Among 12 point defects in crystals that contain oxygen, I search for a change in volume per atom of -0.87 % within 0.20 %, using PBE in VASP 6.6.1 for one candidate after another.

Earlier calculations provide the distance to the site's neighbours for each candidate, as follows.

```
candidate	crystal structure	defect	mean distance to neighbours (Å)
TeO3	R-3c	F-doped, cell of 32 atoms	2.09
Ba3SrNb2O9	P-3m1	Ta-doped, cell of 30 atoms	1.92
WTeO6	R-3	V-doped, +1% biaxial strain in the (0001) plane, cell of 32 atoms	1.90
Li6ZnO4	P4_2/nmc	Cu-doped, cell of 44 atoms	2.01
K2NbSbO6	Fm-3m	Sn-doped, cell of 40 atoms	2.07
Cd4SiSnO8	F-43m	25% In	2.29
MgZnO2	Cm	25% Li, −2% biaxial strain in the (10-10) plane	1.99
Ba2NbFeO6	P4/mmm	16.7% F	2.20
GaInO3	Cm	Al-doped, cell of 30 atoms	1.83
ScAlIn2O6	R3	Ga-doped, cell of 40 atoms	2.03
CaH2CClO3	C2/m	Te-doped, cell of 32 atoms	2.36
Na2TaNbO6	R3	Mg-doped, cell of 30 atoms	2.22
```

Among point defects in crystals that contain oxygen, those with a larger distance to the site's neighbours have mostly shown a larger change in volume per atom in earlier results. I relied on this when selecting candidates. Ga-doped ScAlIn2O6 comes first, and its change in volume per atom is 0.98 %. To bring the value down, I pick Al-doped GaInO3, with a smaller distance to the site's neighbours (1.83 Å), and get -0.98 %. So this crystal is the one I was looking for, found after two runs.